Task: find which of 10 crystals of space group Cm has a transverse speed of sound of 4.63 km/s, within 0.10 km/s. The transverse speed of sound is calculated for one candidate at a time with SevenNet-l3i5 in SevenNet 0.13.0.

The mean nearest-neighbour distance of every candidate is known from earlier calculations and is listed below.

```json
[
  {"candidate": "HfSi5Ge6", "mean nearest-neighbour distance (Å)": 2.428},
  {"candidate": "ScAlO3", "mean nearest-neighbour distance (Å)": 1.873},
  {"candidate": "Na4SiGeS6", "mean nearest-neighbour distance (Å)": 2.378},
  {"candidate": "AlGa4SbP4", "mean nearest-neighbour distance (Å)": 2.405},
  {"candidate": "La2ScAlO6", "mean nearest-neighbour distance (Å)": 2.036},
  {"candidate": "Al4GaInN6", "mean nearest-neighbour distance (Å)": 1.925},
  {"candidate": "Cu2HgSiTeSeS2", "mean nearest-neighbour distance (Å)": 2.332},
  {"candidate": "InPtRuSb", "mean nearest-neighbour distance (Å)": 2.706},
  {"candidate": "Hg4TeSeS2", "mean nearest-neighbour distance (Å)": 2.647},
  {"candidate": "MgHfO3", "mean nearest-neighbour distance (Å)": 2.052}
]
```

In earlier results on crystals of space group Cm, mean nearest-neighbour distances and transverse speeds of sound mostly move in opposite directions, a larger mean nearest-neighbour distance going with a lower transverse speed of sound. The search relies on this. Starting with Na4SiGeS6, the result is 2.16 km/s. Too low. A candidate with a smaller mean nearest-neighbour distance is next, Al4GaInN6 (1.925 Å), which gives 4.58 km/s. This crystal is the match, found after two runs.